# Share of As replaced by Sb as a route to a target bulk modulus in InAs (zinc blende)

Calculations with PBEsol in VASP serve to find the share of As replaced by Sb that brings the bulk modulus of InAs (zinc blende) to 44.25 GPa, to within 0.50 GPa. Calculations are available only at 0, 25, 50, 75 and 100 %, so the answer must be chosen from these settings.

A first calculation at 75 % yields 45.29 GPa. With the value above the target and no slope available from one run, a second run is made at 50 %, giving 48.46 GPa. After the step in the wrong direction, the search reverses and continues at 100 % with a result of 42.59 GPa. No available setting meets the target. The results for 75 % and 100 %, which are neighbouring settings, bracket 44.25 GPa, but neither lies within the tolerance. The closer is 75 %, with 45.29 GPa, and a straight line between the two results reaches 44.25 GPa at about 85 %.